Sr2ZrSnO6 (I4/m): the biaxial strain in the (110) plane needed for a wanted density

At which biaxial strain in the (110) plane does the density of Sr2ZrSnO6 (I4/m) reach 5.736 g/cm³, within 0.020 g/cm³? I answer this with PBEsol calculations in VASP 6.6.1. Runs are available at -2, -1, 0, +1 and +2 % and at no other settings.

Run one, at 0 %: 5.915 g/cm³.

The value so far is too high. Since stretching a crystal usually lowers its density, I moved to +2 %, which gives 5.750 g/cm³.

This run, at +2 % with 5.750 g/cm³, meets the target. I stop here after two runs.